I looked for the biaxial strain in the (111) plane that brings the maximum zone-centre phonon frequency without LO shift of KF (rock salt) to 150 cm⁻¹, within 1 cm⁻¹, using PBE in VASP 6.6.1. Only 0, +1.2, +2.4 and +3.6 % are available as settings for the runs, so intermediate values can't be checked directly.

I started at 0 % and got 167 cm⁻¹. That first value was too high, and because it came from the setting at the edge of the range, there's just one direction left to try. +1.2 % came next and gave 161 cm⁻¹. Drawing a straight line through the last two results puts the target at roughly +3.4 %. The closest available setting, +3.6 %, gives 150 cm⁻¹. This one is inside the tolerance, which ends the search.